Which of 11 crystals of space group R-3m that contain carbon has a basal-plane Drude plasma energy of 4.1 eV, to within 0.1 eV? Calculations with r2SCAN in the unnamed plane-wave code, one candidate at a time, answer this.

From previous calculations, the volume per atom of each candidate is as follows.

| candidate | volume per atom (Å³) |
|---|---|
| Ti2CO | 10.0 |
| TaNbC2 | 11.2 |
| Hf2C | 16.3 |
| Ti3C2 | 12.1 |
| ZrAlC2 | 11.5 |
| HfTaC2 | 11.7 |
| Zr2C | 17.3 |
| Y2C | 23.2 |
| VMoC2 | 9.6 |
| Ti2CN | 9.8 |
| Ta3C2 | 12.7 |

Among crystals of space group R-3m that contain carbon, a larger volume per atom has mostly gone with a lower basal-plane Drude plasma energy in earlier results. We use this to choose the next candidate. The search begins with HfTaC2, giving 6.4 eV. This is above the target, so we move to a crystal with a larger volume per atom, namely Zr2C (17.3 Å³), which gives 4.3 eV. Since the value is too high, a crystal with a larger volume per atom comes next. That is Y2C, at 23.2 Å³, and it yields 2.6 eV. We have stopped the search here. The closest value we found was 4.3 eV, for Zr2C, whereas the results to date and the guiding rule put the volume per atom of the wanted crystal between 17.3 Å³ and 23.2 Å³. None of the candidates not yet tried lies within that window.